Among 9 crystals that contain tellurium, we look for a band gap of 0.63 eV, allowing a tolerance of 0.08 eV. The band gap is computed with HSE06 in VASP, one candidate at a time. Relaxation of the crystal structures had been carried out earlier, with PBEsol.

The table below lists the known mean atomic mass of every candidate.

| candidate | mean atomic mass (u) |
|---|---|
| Zn2CdHgTe4 (Cm) | 119.3 |
| Cs2TeBr6 (Fm-3m) | 97.0 |
| SnPbTe2 (R-3m) | 145.3 |
| RbAuTe (Pmma) | 136.7 |
| Mg2Zn2TeSe3 (Pm) | 68.0 |
| MgNi2Te3 (P6_322) | 87.4 |
| Sr2PtTeO6 (C2/m) | 59.4 |
| Ga4Tl4TeSe2S5 (Pm) | 96.4 |
| KScTe2 (R-3m) | 84.8 |

In crystals that contain tellurium, as earlier results show, those with a higher mean atomic mass mostly have a smaller band gap. The search is directed accordingly. The first candidate is Ga4Tl4TeSe2S5, with a band gap of 0.99 eV. This is too high, so a crystal with a higher mean atomic mass comes next: Cs2TeBr6, whose mean atomic mass is 97.0 u. It gives 2.63 eV. Contrary to the rule of thumb, Cs2TeBr6 takes the result further from the target. The mean atomic mass evidently does not decide alone, and we continue. Since the result is too high, the next candidate should have a higher mean atomic mass. We choose RbAuTe, with 136.7 u, and obtain 1.52 eV. The result lies above the target. Moving to a higher mean atomic mass, we calculate SnPbTe2 (mean atomic mass 145.3 u) and find 0.59 eV. With this result, the crystal sought has been found, after four runs in total.